Which of 15 crystals that contain germanium has a minimum direct gap of 5.68 eV, to within 0.30 eV? To answer this, the minimum direct gap is calculated for one candidate at a time, with GLLB-SC in GPAW. The crystal structures had been relaxed beforehand with another method, r2SCAN. As a guide, the table below shows the mean atomic mass of each candidate, known beforehand.

```
candidate,structure,mean atomic mass (u)
CdGeP2,I-42d,61.7
Ge2SnN4,R3m,45.7
HfTiGe2O8,C2/m,41.6
Zn2GeSnO6,R3,41.8
SiGe,Cm,50.4
HfSi2GeO8,P3m1,36.3
Si3Ge3N8,C2,29.6
GeO2,Fd-3m,34.9
CdCu2GeS4,Pmn2_1,55.0
Ge2N2O,Cmc2_1,37.9
SiGe,Ama2,50.4
CsGeI3,cubic perovskite,117.2
SiGeO4,Fmmm,27.5
Si14GeSn,P-42m,36.5
SiGe3O8,C2,31.2
```

Earlier results for crystals that contain germanium show that those with a higher mean atomic mass mostly have a smaller minimum direct gap. This guides the choice of the next candidate.

First, SiGeO4 is calculated, giving 7.31 eV. As the result lies above the target, the next choice is Zn2GeSnO6, with a higher mean atomic mass of 41.8 u. It gives 3.92 eV. The last two results, taken on a straight line, point to a mean atomic mass of about 34.4 u. We therefore take GeO2, whose mean atomic mass of 34.9 u is nearest, and obtain 5.58 eV. This is the crystal that was sought, so the search stops after three runs.